The question was which of 13 crystals of space group C2/m had a mean nearest-neighbour distance of 2.88 Å, within 0.03 Å. It was answered by MACE-MPA-0+D3(BJ) calculations in MACE, one candidate after another. The following table lists the mean atomic mass of each candidate, which was known before any calculation.

| candidate | mean atomic mass (u) |
|---|---|
| BaMoP2O8 | 35 |
| AlGaCu2O4 | 36 |
| K3GaO3 | 34 |
| Hf3GeO8 | 61 |
| BiSbTeSe2 | 123 |
| Mg2P2O7 | 20 |
| In2CuAuO4 | 69 |
| La2LuAlO6 | 58 |
| Y6TaNbO14 | 47 |
| V2Zn2O7 | 31 |
| MgZn4O5 | 37 |
| Ge3SnO8 | 39 |
| HfSn3S8 | 66 |

In earlier results for crystals of space group C2/m, those with a higher mean atomic mass mostly also had a larger mean nearest-neighbour distance, and this trend guided the search.

The first candidate was BaMoP2O8, with a mean nearest-neighbour distance of 1.69 Å.

Since the value was too low, BiSbTeSe2 was calculated next, as its mean atomic mass of 123 u was higher. The result was 2.88 Å.

This was the crystal that had been looked for, and the search ended after two runs.